I wanted to find the biaxial strain in the (111) plane at which Si (Pm-3m) has a strain normal to the plane of −2.8 %, give or take 0.3 %, and used LDA in SIESTA 5.4.2 to get there. The only settings I can do runs at are -2, -1, +1 and +2 %.

First I tried +1 %. That gives −1.3 %. The current value is too high. I went to +2 % because a crystal that is stretched in a plane usually gets thinner across it, and that run returned −2.9 %. That meets the target within the tolerance, after two runs.